### The strain along [001] under uniaxial stress at which BaO2 (I4/mmm) reaches a target minimum direct gap

The task: find the strain along [001] under uniaxial stress at which BaO2 (I4/mmm) has a minimum direct gap of 3.745 eV, to within 0.005 eV. We compute with TASK in VASP. Before these calculations, HSE06 relaxes the crystal structures. Runs are possible at -3, -2, -1 and 0 %, and at no other setting.

The search begins at 0 %, which gives 3.816 eV.

The run at the extreme setting returns a value above the target. This leaves settings on one side only, and the next candidate there is -2 %. It yields 3.747 eV. With this run the target 3.745 eV is met within the tolerance. The search is complete after two runs.